# Which pressure brings NaZn2 (P6/mmm) to the set mean nearest-neighbour distance

The question is at which pressure the mean nearest-neighbour distance of NaZn2 (P6/mmm) comes to 2.535 Å, within 0.010 Å. It is settled by PBEsol calculations run in VASP. Calculations are available at 0, 4, 8 and 16 GPa and at no other settings.

Run one is at 0 GPa and gives 2.755 Å.

Next run: 8 GPa, chosen because the value is too high and pressure usually brings the atoms closer together. It gives 2.613 Å.

By a straight line through the last two points, the target lies at about 12.4 GPa. The run at 16 GPa, the closest setting available, gives 2.534 Å.

This is within the tolerance, so the search ends.